Calculations with r2SCAN in GPAW determine the biaxial strain in the (100) plane at which the volume per atom of AlWMo2 (P2/m) comes to 15.69 Å³, within 0.03 Å³. Calculations are available only at -1.6, -0.8, 0, +0.8 and +1.6 %.

Starting at -1.6 % gives 15.23 Å³. Because stretching a crystal usually gives it more volume, a value that is too low calls for a move to 0 %. That setting gives 15.53 Å³. A linear estimate from the last two runs puts the target near +0.85 %. The closest setting available is +0.8 %, which gives 15.69 Å³. The result is within the tolerance, so the search stops here, after three runs.